The shear strain between [110] and [001] is sought at which the mean nearest-neighbour distance of C (diamond) comes to 1.530 Å, to within 0.001 Å. Runs use PBEsol with VASP. The entries for this crystal cover 0, +1.5, +3 and +4.5 % and no other settings.

The first run, at 0 %, gives 1.540 Å. A value above the target at the end of the range leaves only one direction open. The run with +1.5 % comes next and gives 1.531 Å. This satisfies the tolerance. No more settings are tried.